Here the aim was a volume per atom of 12.08 Å³, within 0.40 Å³, among 10 crystals that contain zirconium. Each candidate was calculated in turn at the PBE level in the unnamed code. Already known for all candidates, the mean atomic mass is shown below.

```
candidate          mean atomic mass (u)
ZrAl3B3N (P6/mmm)                 27.33
ZrPdTe3 (P2_1/m)                 116.09
ZrTi3N4 (Pm-3m)                   36.36
ZrF2 (P4/mmm)                     43.07
NaZrO2 (P-3m1)                    36.55
Zr4TiC5 (C2/c)                    47.28
Zr2Al3N (Cmmm)                    46.23
ZrC (R3m)                         51.62
Zr3TiC4 (Pm-3m)                   46.20
Zr2F (I4/mmm)                     67.15
```

For crystals that contain zirconium, earlier results indicate that the volume per atom is mostly larger where the mean atomic mass is higher. This served as a guide in the search. Starting with ZrC, we obtain a volume per atom of 16.48 Å³. Next, ZrAl3B3N was chosen for its lower mean atomic mass of 27.33 u, since the previous value was too high. It yields 12.27 Å³. The search among crystals stopped here, with the sought crystal identified after two runs.